At what share of Br replaced by Cl does the lattice parameter a of MgZnBr4 (single layer) reach 3.752 Å, to within 0.004 Å? This is answered with a series of PET-OMAD-S calculations in UPET. Calculations can be carried out only at 0, 12.5, 75 and 100 %, so any answer is restricted to these settings.

We start at 0 %, which gives 3.762 Å. The first run used a setting at the end of the available range, and its result was too high. Only settings on one side therefore remain, and the next to try is 12.5 %, which gives 3.743 Å. Neither 0 % nor 12.5 % gives a result within the tolerance, although the target of 3.752 Å lies between their values and no setting exists between them. The best available is 12.5 % with 3.743 Å. By straight-line interpolation, the target would be reached at about 7 %.